## Selecting from crystals that contain lithium by longitudinal speed of sound

Among 10 crystals that contain lithium, we looked for a longitudinal speed of sound of 6.313 km/s, within 0.100 km/s. The longitudinal speed of sound was computed with LDA in GPAW for one candidate at a time. The known mean atomic mass of every candidate is listed below.

```
candidate              mean atomic mass (u)
CaLiBi (half-Heusler)                    85
LiAlGe (half-Heusler)                    36
CaLiAs (P-6m2)                           41
LiAlSe2 (R-3m)                           48
LiAu3 (Cu3Au type)                      149
Li2GaInTe4 (I-4)                         89
LiAgS (Cmcm)                             49
Li4Zn4PN3 (P-43m)                        30
Li2ZnSnS4 (I-42m)                        41
BaLiBi (P6_3/mmc)                       118
```

Among crystals that contain lithium, a higher mean atomic mass mostly goes with a lower longitudinal speed of sound, according to earlier results. This trend guided the search.

The first candidate is LiAu3. Its longitudinal speed of sound is 3.519 km/s.

The value is too low. The next candidate, CaLiBi, has a lower mean atomic mass of 85 u and gives 3.248 km/s.

For CaLiBi, the value went the wrong way. The mean atomic mass alone does not decide the result. To raise the result, we chose Li4Zn4PN3, whose mean atomic mass is lower (30 u). This gives 6.593 km/s.

A straight line through the last two results points to a mean atomic mass near 35 u. The nearest candidate left is LiAlGe (36 u), and it gives 6.312 km/s.

Its value matches 6.313 km/s within the tolerance, so this crystal is the one we looked for.